TiSiC2 (P3m1): biaxial strain in the (0001) plane required for a specified mean nearest-neighbour distance

This search looks for the biaxial strain in the (0001) plane that brings the mean nearest-neighbour distance of TiSiC2 (P3m1) to 1.947 Å, to within 0.001 Å, using MACE-MPA-0 calculations in MACE. The workflow accepts -1, 0, +1 and +2 % as settings and no others.

The search starts at 0 %, where the result is 1.943 Å. +2 % is chosen next because the value is too low and stretching a crystal usually moves its atoms apart. The calculation returns 1.951 Å. The linear estimate from the last two runs is about +1.0 %. The run at +1 %, the closest available setting, gives 1.947 Å. The target of 1.947 Å is met within the tolerance after three runs.

Each run mentioned so far is listed below, ordered by the time it was made.

```
strain (%),mean nearest-neighbour distance (Å)
0,1.943
2,1.951
1,1.947
```